For Ba2SrTi3O9 (Cmmm), I searched for the strain along [100] under uniaxial stress that sets its mean nearest-neighbour distance to 2.1622 Å, within 0.0004 Å, using SevenNet-l3i5 in SevenNet. I could only run the calculations at -1.6, -0.8, 0, +0.8 and +1.6 %, so the answer has to come from those settings.

My first run, at +1.6 %, gives 2.1632 Å. So far the value was too high. It is well established that stretching a crystal usually moves its atoms apart, so the next setting to try was +0.8 %, and it gave 2.1623 Å. Since this is within the tolerance, there was no need for another run.